The aim is to find the biaxial strain in the (10-10) plane at which the in-plane stress of RbGeI3 (R3m) equals 0.70 GPa, within a tolerance of 0.09 GPa. The calculations use PBEsol in GPAW 26.7.0. The set of settings at which calculations were possible is limited to -3, -1.5, +1.5 and +3 %.

At −3 %, the initial run yields −1.23 GPa.
Given that the present result is too low, and given that more stretching needs more tensile stress, the appropriate next setting is −1.5 %. It gives −0.54 GPa.
The last two results, joined by a straight line, indicate a setting of about +1.2 %. The next run uses the closest available value, +1.5 %, and gives 0.39 GPa.
A straight line through the preceding two runs meets the target at approximately +2.5 %. Since +3 % is the nearest setting available, the calculation is made there, giving 0.64 GPa.
With this result inside the tolerance, the search is complete after four runs.